Search over strain along [001] under uniaxial stress for a target mean nearest-neighbour distance in AlF3 (ReO3 type)

The target is a mean nearest-neighbour distance of 1.8000 Å for AlF3 (ReO3 type), with a tolerance of 0.0010 Å. We vary the strain along [001] under uniaxial stress and compute each setting with SCAN in GPAW 26.7.0. The setup permits runs at -1.5, 0, +1.5 and +3 %. No intermediate or further settings enter the calculation.

At 0 %, the first calculation yields 1.7953 Å.
So far the value is too low. We know that stretching a crystal usually moves its atoms apart. The next run therefore uses +3 % and returns 1.8045 Å.
The last two runs define a line that meets the target at roughly +1.5 %. We take the nearest setting, +1.5 %, and get 1.7999 Å.
This lies within the tolerance, and the search ends after three runs.